For Si3N4 (Fd-3m), the aim is a strain normal to the plane of 0.240 %, within 0.050 %, and the quantity to be varied is the biaxial strain in the (110) plane. The calculations were carried out at the r2SCAN level in VASP. Calculations are, however, available only at -1.6, -0.8, +0.8 and +1.6 %, so the answer must be drawn from these settings alone.

Starting at +1.6 %, one obtains -0.436 %. It is known that a crystal that is stretched in a plane usually gets thinner across it. As the result obtained so far is too low, the search moves accordingly to -0.8 %, where the value is 0.248 %. The result lies within the tolerance, so no further runs are needed.